The aim is to find a crystal among 8 films with (100) faces that contain tellurium whose electron affinity is 4.427 eV, accurate to 0.030 eV. Candidates are run one at a time with LDA in CP2K 2026.2. Structures were not relaxed in these runs but taken from a prior relaxation with r2SCAN. The band gap of each candidate is already known from earlier calculations and is listed below.

| candidate | crystal structure | film | band gap (eV) |
|---|---|---|---|
| Hg5TeSe4(100) | I-4m2 | 8.8 Å | 0.53 |
| CdHg4Te5(100) | I-4m2 | 9.2 Å | 0.79 |
| Sc2GeTe4(100) | I-4m2 | 5.9 Å | 0.77 |
| ZnCdHgTe3(100) | Imm2 | 9.0 Å | 1.14 |
| La2SbTe3(100) | P4/nmm | 8.8 Å | 0.20 |
| GaIn3Te2Se2(100) | C2 | 4.1 Å | 1.30 |
| Zn5TeS4(100) | I-4m2 | 7.8 Å | 1.38 |
| GaTlTe2(100) | I4/mcm | 8.4 Å | 0.71 |

In earlier work on films with (100) faces that contain tellurium, the electron affinity has generally been smaller where the band gap is larger, so we pick candidates with that in mind.

Starting with Zn5TeS4(100), the result is 3.803 eV.

Too low, then, so we look for a smaller band gap and pick Hg5TeSe4(100) (0.53 eV). The result is 4.766 eV.

The linear estimate from the last two results is a band gap of about 0.83 eV. The closest remaining candidate is CdHg4Te5(100), at 0.79 eV, which gives 4.362 eV.

The last two results, taken on a straight line, reach the target at a band gap of approximately 0.75 eV. The candidate closest to this value is Sc2GeTe4(100) (0.77 eV), for which the result is 4.521 eV.

Across four runs, nothing turned up. The results and the search rule together point to a band gap somewhere between 0.77 eV and 0.79 eV, and no remaining candidate has a value there. Of those calculated, CdHg4Te5(100) came closest, with 4.362 eV.